## Finding a crystal with a set elastic constant C11 among crystals that contain aluminium

The task was to find, among 12 crystals that contain aluminium, one whose elastic constant C11 was 152.53 GPa within 5.00 GPa. Candidates were calculated one at a time with rev-vdW-DF2 in CP2K. Values of volume per atom for all candidates were already available from earlier calculations:

```
candidate            volume per atom (Å³)
YAl2InN4 (P-42m)                   13.596
Al3Rh (Cu3Au type)                 14.499
AlGaSbAs (R3m)                     27.029
MgAl (R-3m)                        20.008
BaAl2Te4 (I422)                    35.685
Al2TeC (R3m)                       19.560
Al5As3P2 (R3m)                     22.363
LuAl2 (cubic Laves)                19.027
AlP (wurtzite)                     20.795
Al2SeS (P-6m2)                     23.487
AlNi (CsCl type)                   11.978
YAl2 (cubic Laves)                 20.262
```

The choice was guided by earlier results for crystals that contain aluminium: a larger volume per atom mostly went with a lower elastic constant C11.

The first candidate was BaAl2Te4, with an elastic constant C11 of 39.20 GPa.

Since the result was too low, we chose Al2SeS, with a smaller volume per atom of 23.487 Å³. It gave 102.42 GPa.

A linear estimate from the last two results gave a volume per atom of about 13.819 Å³. The closest remaining candidate was YAl2InN4 (13.596 Å³), which gave 188.38 GPa.

The linear estimate pointed to a volume per atom of about 17.721 Å³. Among the remaining candidates, LuAl2 was nearest with 19.027 Å³, and it gave 184.96 GPa.

The value exceeded the target, so we moved to a larger volume per atom and took Al5As3P2 (22.363 Å³), which gave 139.16 GPa.

A straight line through the last two results put the target at a volume per atom of about 21.389 Å³. Of those left, AlP came nearest, at 20.795 Å³, and gave 152.15 GPa.

With this result the crystal was identified, and the search was complete.